Here it is shown how one of 11 crystals that contain nickel can be found with a volume per atom within 0.2 Å³ of 16.1 Å³. Each calculation is made with PBEsol in Quantum ESPRESSO and covers a single candidate. The mean atomic mass of each candidate is already known and is listed in the following table.

| candidate | structure | mean atomic mass (u) |
|---|---|---|
| FeNi | CsCl type | 57 |
| Mn2FeCoNi12 | I4/mmm | 58 |
| FeNiMo | P3m1 | 70 |
| InNiAu | P3m1 | 123 |
| CoNiPtSi6 | Imm2 | 53 |
| FeNiB2 | Amm2 | 34 |
| NiIr7 | C2/m | 176 |
| Hf2Ni | antifluorite | 139 |
| Al6CoNi3 | P3m1 | 40 |
| Ni2CuRu | R3m | 71 |
| FeCoNi | P3m1 | 58 |

In earlier results for crystals that contain nickel, crystals with a higher mean atomic mass mostly showed a larger volume per atom. Candidates are therefore picked with this trend in mind. First, Ni2CuRu is calculated, and a value of 11.5 Å³ is found. The value is too low. The next candidate is therefore Hf2Ni, whose mean atomic mass of 139 u is higher, and 19.2 Å³ is found for it. A linear estimate from the last two results gives a mean atomic mass of about 112 u for the target. Among those left, InNiAu is nearest with 123 u. It gives 16.2 Å³. This result lies within the tolerance, and the search among the crystals is stopped here after three runs.